**Finding the share of Se replaced by S that gives WSe2 (single layer) a target lattice parameter a**

The task is to find the share of Se replaced by S at which WSe2 (single layer) has a lattice parameter a of 3.260 Å, to within 0.008 Å. The calculations use Stillinger-Weber in LAMMPS 22 Jul 2025. The available settings are 0, 16.7, 50, 83.3 and 100 %, and no others can be used for a run.

The starting run at 0 % comes out at 3.288 Å. With the first run at one end of the range giving too high a value, the search can only continue toward the other end. The next step is 16.7 %, which yields 3.263 Å. This matches the target of 3.260 Å within the tolerance, so the search stops after two runs.